# Target substitution energy in phosphorus-doped crystals

Using HSE06 in the unnamed code, the substitution energy is calculated for candidates from 11 phosphorus-doped crystals in turn until one lies within 0.20 eV of -2.74 eV. The following values of the change in volume per atom come from earlier calculations on the candidates.

```
candidate    crystal structure                     defect  change in volume (%)
Sr2Ca2BiSbO               I4mm  P-doped, cell of 35 atoms                -1.961
Zr3InN2               P6_3/mmc  P-doped, cell of 36 atoms                 2.576
IrO2                  P4_2/mnm  P-doped, cell of 24 atoms                -3.343
Ga2TeSe2                I4_1md  P-doped, cell of 30 atoms                -0.517
Ti4Bi2O11                 C2/m  P-doped, cell of 34 atoms                 6.048
YC2                     I4/mmm  P-doped, cell of 24 atoms                 3.156
ZrB2                    P6/mmm  P-doped, cell of 24 atoms                 2.623
Cd5S4O                   I-4m2  P-doped, cell of 30 atoms                 0.336
LiC2O2                    C2/m  P-doped, cell of 50 atoms                 3.507
BaBiO3                     R-3  P-doped, cell of 30 atoms                 3.405
BaZnPdSb2               P4/nmm  P-doped, cell of 30 atoms                -1.545
```

In earlier results for phosphorus-doped crystals, the change in volume per atom and the substitution energy mostly rise together: a larger change in volume per atom comes with a higher substitution energy. This is used to select candidates. The first candidate is P-doped BaBiO3, with a substitution energy of 4.99 eV. Since the value is above the target, a crystal with a smaller change in volume per atom is chosen next. This is P-doped IrO2 (-3.343 %), which gives -2.71 eV. With this result the target of -2.74 eV is met, and the search stops after two runs.